The band gap was to come to 1.85 eV, within 0.08 eV, for one of 12 crystals that contain gallium. The candidates were calculated singly with r2SCAN in the unnamed plane-wave code.

For each candidate the mean nearest-neighbour distance was known from earlier calculations, as listed in the following table.

```
candidate	structure	mean nearest-neighbour distance (Å)
AlGa6InN8	Pm	1.940
AlGaSe5	I-4	2.458
Mg2GaTl	F-43m	3.084
AlGa3Bi3N	Pmm2	2.483
Al7GaP8	Pm	2.368
Ga3AlAs4	P-43m	2.454
CaAlGaSe4	I-4	2.469
AlGa2In3As2P4	Cm	2.451
Ga2InSb2P	P3m1	2.550
Al3Ga3AsP5	Cm	2.372
Al4GaIn3	Pm	2.847
Sc3AlGaInN6	Cm	2.158
```

The choice was guided by earlier results for crystals that contain gallium, in which a larger mean nearest-neighbour distance mostly went with a smaller band gap.

The calculation for Al7GaP8, taken first, gave 2.09 eV. Being too high, the result pointed to a larger mean nearest-neighbour distance. AlGa2In3As2P4 (2.451 Å) was calculated next and gave 1.15 eV. A linear estimate from the last two results pointed to a mean nearest-neighbour distance of about 2.389 Å. The nearest remaining candidate was Al3Ga3AsP5 (2.372 Å), which gave 1.85 eV. This one fell within the tolerance and was taken as the result of the search for 1.85 eV.